## Identifying a crystal with the target longitudinal speed of sound among crystals that contain gallium

Among 13 crystals that contain gallium, we look for one with a longitudinal speed of sound of 3.79 km/s within 0.10 km/s, calculating candidates one at a time with PET-MAD-S 1.6 in UPET. Known values of mean atomic mass for the candidates are given below.

```
candidate	structure	mean atomic mass (u)
AlGaPN	Pc	35.42
Al2GaSb2N	Cm	63.54
AlGaCu2Te4	Pc	91.77
Ga2InSbAs2	Imm2	87.64
Ga2In2SbP3	R3m	72.97
Al7GaP8	Pm	31.65
AlGaIn4N6	P3m1	53.34
Al2GaSb3	P3m1	81.49
GaIn2N3	P3m1	56.90
AlGa3P2N2	Cm	40.76
Al4GaN5	I-4	24.77
KGaF4	I-4m2	30.80
GaInAu2S6	P1	77.08
```

The choice uses the trend found earlier for crystals that contain gallium: a higher mean atomic mass mostly comes with a lower longitudinal speed of sound.

Ga2InSbAs2 comes first and gives 4.17 km/s.

A higher mean atomic mass should lower the result, so AlGaCu2Te4 (91.77 u) is calculated next, giving 3.86 km/s.

It is thus the crystal sought, identified after two runs.